The question is which of 12 crystals of space group I4/mmm reaches a density of 8.290 g/cm³, with a tolerance of 0.300 g/cm³. Candidates are calculated individually with MACE-MPA-0 in MACE 0.3.16.

The following table gives the known mean atomic mass of each candidate.

```
candidate	mean atomic mass (u)
YAu2Si2	107.8
Rb2K2Br2O	60.7
Ba2CdN2	83.0
Li2La2Si3O10	31.5
InPb2	176.4
Ga8P5N3	47.2
BaZrNbPbO6	62.5
CaCu2P2	45.8
Mg3Br4F2	47.8
ZrAl3	43.0
AlCd2Cu5	71.2
K2MnF4	29.9
```

The choice is guided by earlier results for crystals of space group I4/mmm: a higher density is mostly found where the mean atomic mass is higher.

For the first candidate, BaZrNbPbO6, the density comes out as 7.086 g/cm³. The value falls short of the target, so the search moves to a higher mean atomic mass. AlCd2Cu5, at 71.2 u, gives 8.239 g/cm³. The value falls inside the tolerance. This is the crystal the search was for.